Aim: find the biaxial strain in the (001) plane at which the mean nearest-neighbour distance of La2Ga5In5Ni (I-4m2) reaches 2.7692 Å, within 0.0010 Å. Calculations with SevenNet-0 in SevenNet answer this. Only the settings -1.6, -0.8, 0, +0.8 and +1.6 % can be computed.

Start at 0 %. The run gives 2.7755 Å. Above the target. One point gives no direction. Second run at +1.6 %: 2.7634 Å. Drawing a straight line through the last two results points to about +0.83 %. The next run is at +0.8 %, the nearest possible. It gives 2.7690 Å. This lies within the tolerance. The search is complete after three runs.

The table lists all runs in the order in which they were made.

| strain (%) | mean nearest-neighbour distance (Å) |
|---|---|
| 0 | 2.7755 |
| 1.6 | 2.7634 |
| 0.8 | 2.7690 |